This section determines the biaxial strain in its plane for which the band gap of Sb2SeSI2 (single layer) is 1.71 eV within 0.01 eV. All runs use PBEsol+D3(BJ) in GPAW 26.7.0. The crystal structures had been relaxed with PBE+D3(BJ) before these calculations. Runs are available at -3, -1.5, 0, +1.5 and +3 % and at no intermediate or further settings.

The run at +1.5 % is the first and gives 1.61 eV. Because the value is too low and one point does not give the direction, the next run is at +3 %. The result is 1.54 eV. A straight line through the last two runs reaches the target at about -0.6 %. The nearest available setting is 0 %, which gives 1.66 eV. From the last two runs, a linear estimate gives roughly -1.3 %. The next run is therefore at -1.5 %, the nearest possible setting, and gives 1.68 eV. A linear estimate from the last two results gives about -3.8 %. The closest setting that can be used is -3 %, and it gives 1.71 eV. Since this is close enough to 1.71 eV, the search is complete.